Among 13 films that contain gallium, one with an ionisation energy of 4.455 eV, within 0.060 eV, is sought. Calculations use vdW-DF-C09 in SIESTA, one candidate per run. Geometries come from an earlier relaxation with PBEsol. The candidates and their band gaps, from earlier calculations:

| candidate | crystal structure | film | band gap (eV) |
|---|---|---|---|
| Al3Ga2AsP4(11-20) | R3m | 5.8 Å | 0.3 |
| Ga2PN(11-20) | P3m1 | 3.5 Å | 2.2 |
| AlGa2SbAs2(100) | Pmn2_1 | 4.1 Å | 1.6 |
| Li3Al2GaO6(010) | C2/m | 4.3 Å | 2.4 |
| GaIn2As3(010) | Cc | 19.0 Å | 0.5 |
| GaIn2AsP2(010) | Imm2 | 6.1 Å | 0.4 |
| Ga2AsP(110) | – | 8 Å, As at the surface | 1.0 |
| AlGa5N6(10-10) | P31m | 9.5 Å | 2.1 |
| GaAs(11-20) | wurtzite | 6.0 Å | 0.9 |
| GaInSbN(11-20) | P3m1 | 7.8 Å | 0.2 |
| GaInO3(0001) | R-3 | 14.1 Å | 1.7 |
| Ba3GaN3(0001) | P6_3/m | 14.2 Å | 0.5 |
| Ga3SbP2(11-20) | P3m1 | 8.0 Å | 0.9 |

In earlier results for films that contain gallium, the band gap and the ionisation energy mostly rise together. A candidate with a larger band gap is therefore expected to have a higher ionisation energy. The first candidate is Li3Al2GaO6(010), with an ionisation energy of 5.504 eV. The value is too high. GaInO3(0001), whose band gap is smaller at 1.7 eV, gives 6.294 eV. GaInO3(0001) does not follow the rule of thumb. Its result moved away from the target, so band gap alone does not decide. GaInSbN(11-20) follows, chosen for its smaller band gap of 0.2 eV. Result: 4.491 eV. The result lies within the tolerance, so the search stops at this crystal.